**A scan over the biaxial strain in the (001) plane to reach a wanted strain normal to the plane for Ba4Zr3SnO12 (P4/mmm)**

The question here is at which biaxial strain in the (001) plane the strain normal to the plane of Ba4Zr3SnO12 (P4/mmm) reaches -1.0 %, within 0.1 %. We answer it with PBEsol calculations in the unnamed code. Runs can be done at -2, -1, +1 and +2 %, but not at any setting in between or beyond.

The first run, at -1 %, gives 0.6 %. The value we have is too high, and we know that a crystal that is stretched in a plane usually gets thinner across it. That points us to +1 %. This run gives -0.5 %. A linear estimate from the last two runs points to about +1.9 %. We use +2 %, the nearest setting we can run, and obtain -1.0 %. This result is close enough, so no further runs are needed.